**Screening crystals of two elements by mean nearest-neighbour distance**

Which of 10 crystals of two elements has a mean nearest-neighbour distance of 2.8079 Å, within 0.0300 Å? We calculate the mean nearest-neighbour distance with BEEF-vdW in VASP, one candidate after another.

The table below lists the known mean atomic mass of every candidate.

| candidate | structure | mean atomic mass (u) |
|---|---|---|
| AuPd | CsCl type | 151.69 |
| VW | CsCl type | 117.39 |
| Cu2Ir | CdI2 type | 106.44 |
| TiCu2 | P6/mmm | 58.32 |
| Ti2O | CdI2 type | 37.24 |
| LaGa2 | I4_1/amd | 92.79 |
| PtSe | rock salt | 137.03 |
| AlB2 | P6/mmm | 16.20 |
| MoN | P6_3mc | 54.98 |
| Au3Pt | Cu3Au type | 196.50 |

Earlier results establish a rule that holds for crystals of two elements: the mean atomic mass and the mean nearest-neighbour distance mostly rise together. This rule steers the search.

Our first calculation, for AlB2, gives a mean nearest-neighbour distance of 1.9510 Å. Since the result is too low, the next candidate has a higher mean atomic mass. We choose AuPd (151.69 u) and obtain 2.8194 Å. We reach the target with AuPd, at 2.8194 Å, after two runs.